Setting the volume per atom of ZnCd2HgS4 (P3m1) by variation of strain along [11-20] under uniaxial stress

The aim was to find the strain along [11-20] under uniaxial stress at which the volume per atom of ZnCd2HgS4 (P3m1) reached 23.219 Å³, within 0.010 Å³. This was determined by calculations with PBEsol in GPAW. Runs were possible only at the following settings: -3, -2, -1 and 0 %.

The initial setting was 0 %, for which 23.458 Å³ was obtained.

The current value was too high, and because stretching a crystal usually gives it more volume, the search turned to the side this implied. At -2 % the result was 23.302 Å³.

The last two results, joined by a straight line, pointed to roughly -3.1 %. Since -3 % was the nearest available setting, the run was made there, giving 23.216 Å³.

This value satisfied the tolerance set for the target, and the search finished after three runs in total.